## Pressure and the change in volume per atom of ZrMn4Al8 (I4/mmm)

In this example, runs with vdW-DF-cx in SIESTA are made at different settings of pressure until the change in volume per atom of ZrMn4Al8 (I4/mmm) lies within 0.20 % of -3.59 %. Only the settings 2, 4, 6 and 8 GPa can be computed.

A first calculation at 8 GPa gives -4.73 %. An extreme setting was used first, and the value it produced is below the target. Because no setting lies further out, the search proceeds inward to 6 GPa, which gives -3.66 %. This agrees with the target of -3.59 % to within the tolerance, which ends the search after two runs.